**Selecting crystals of three elements by their effective electron mass**

We sought the crystal among 11 crystals of three elements whose effective electron mass is 0.11 mₑ, within 0.02 mₑ. The effective electron mass was calculated for one candidate at a time with r2SCAN in GPAW. The crystal structures had been relaxed beforehand with a different method, PBEsol.

Earlier calculations provide the minimum direct gap for every candidate. These values are given in the following table.

```
candidate,structure,minimum direct gap (eV)
RbAuSe,Cmcm,2.41
Li2HgI4,P-42m,2.05
Li5BiO,F-43m,0.60
TiGeO3,cubic perovskite,2.46
SrClF,P4/nmm,6.49
RbNaO,P4/nmm,1.44
NaLuS2,R-3m,3.64
Sc2GaN3,P-3m1,2.45
ZnGa2Te4,I-4,1.59
GaIn2N3,P-3m1,1.08
Bi2SeO2,I4/mmm,1.91
```

The search is guided by a trend seen in earlier results for crystals of three elements. In these, a larger minimum direct gap is mostly accompanied by a larger effective electron mass. For the first candidate, Li5BiO, the effective electron mass came out as 0.08 mₑ. With the result below the target, we turned to RbNaO, whose minimum direct gap of 1.44 eV is larger. It yielded 0.42 mₑ. Drawing a straight line through the last two results gives a minimum direct gap of about 0.67 eV for the target. We chose GaIn2N3, at 1.08 eV, and obtained 0.11 mₑ. It is therefore the crystal that was looked for. The search required three runs.